# Selection of a crystal of prescribed maximum atomic spin moment from crystals of space group Pm-3m that contain carbon

Which of 14 crystals of space group Pm-3m that contain carbon has a maximum atomic spin moment of 2.114 μB (tolerance 0.200 μB)? Candidates are evaluated sequentially with PBE in VASP.

Earlier calculations give the mean nearest-neighbour distance of each candidate:

| candidate | mean nearest-neighbour distance (Å) |
|---|---|
| Mn3SnC | 2.1056 |
| LiCo3C | 2.0149 |
| Gd3TiC | 2.7107 |
| Mn3GaC | 2.0623 |
| Fe3HgC | 2.1265 |
| IrCo3C | 2.0468 |
| AlFe3C | 2.0321 |
| ZnFe3C | 2.0428 |
| Gd3SnC | 2.6790 |
| Mn3AsC | 2.0613 |
| Co4C | 2.0184 |
| ZnCo3C | 2.0212 |
| Mn3ZnC | 2.0949 |
| Mn3GeC | 2.0518 |

Previous results for crystals of space group Pm-3m that contain carbon establish a tendency for the maximum atomic spin moment to be larger where the mean nearest-neighbour distance is larger. The search makes use of this.

1. Initial candidate: AlFe3C, with 1.111 μB.
2. The value falls short of the target. Fe3HgC, whose mean nearest-neighbour distance is larger at 2.1265 Å, is calculated next. It gives 2.206 μB.

With this result, the crystal matching the target of 2.114 μB is found.